# Search for a target minimum direct gap among crystals of space group R3m

The question is which of 11 crystals of space group R3m has a minimum direct gap of 1.270 eV, within 0.100 eV. The minimum direct gap is calculated with BLYP in VASP, one candidate at a time. Before the calculations, the structures were relaxed with PBEsol.

The candidates are listed below together with their known mean atomic masses.

```
candidate   mean atomic mass (u)
GeTe                       100.1
KNbO3                       36.0
YZnGaO4                     41.1
Al2GaIn2P5                  50.8
ScBAsP                      40.4
In5AsP4                     77.3
AlInCdO4                    45.5
ScAlN2                      25.0
Al5AsP4                     33.4
BaSrZr2O6                   50.3
GeS                         52.3
```

Earlier results for crystals of space group R3m show that those with a higher mean atomic mass mostly have a smaller minimum direct gap, and this trend guided the choice.

The search begins with GeTe, which gives 0.527 eV.

The result lies below the target, and the search moves to a lower mean atomic mass. For In5AsP4 (77.3 u) the calculation yields 0.245 eV.

For In5AsP4, the value went in the opposite direction to that expected, so the mean atomic mass alone does not determine the outcome. Since the value falls short of the target, the next candidate is GeS, whose mean atomic mass is lower at 52.3 u. Its result is 0.308 eV.

As the value is below the target, Al5AsP4 is chosen next for its lower mean atomic mass of 33.4 u, and it gives 2.441 eV.

The straight line connecting the two most recent results reaches the target at a mean atomic mass of about 43.8 u, so AlInCdO4, with 45.5 u, is calculated next. It gives 1.292 eV.

The target is reached by AlInCdO4, whose value is 1.292 eV.